### The strain along [110] under uniaxial stress at which Ba2ZrSnO6 (P4/mmm) reaches the transverse strain I was after

For Ba2ZrSnO6 (P4/mmm), I searched for the strain along [110] under uniaxial stress that sets its transverse strain to 0.22 %, within 0.05 %, using PBEsol in GPAW 26.7.0. I could only run the calculations at -2, -1, +1 and +2 %, so the answer has to come from those settings.

At -2 %, the result is 0.48 %. So far the value was too high. It is well established that a crystal that is stretched in one direction usually shrinks across it, so the next setting to try was +1 %, and it gave -0.23 %. A straight line through the last two runs reaches the target at about -0.9 %. The nearest setting available is -1 %, and it gives 0.23 %. This is within the tolerance, so the search is over.

For completeness, here are all the runs described above, in the order I made them.

```
strain (%)	transverse strain (%)
-2	0.48
1	-0.23
-1	0.23
```